The volume per atom of Ge2Pb3Se5 (R-3m) is to reach 25.23 Å³, within 0.04 Å³, by a suitable choice of pressure. Calculations with PBEsol in Quantum ESPRESSO 7.5 find it. Only the settings 0, 0.5, 1, 1.5 and 2 GPa can be used for runs.

Run 1, at 0 GPa, gives 25.45 Å³. With the value too high and given that pressure lowers the volume per atom, the search moves to 1 GPa. Result: 25.03 Å³. The last two runs, joined by a straight line, meet the target at about 0.52 GPa. At 0.5 GPa, the nearest setting, the result is 25.24 Å³. This lies within the tolerance, so the search ends after three runs.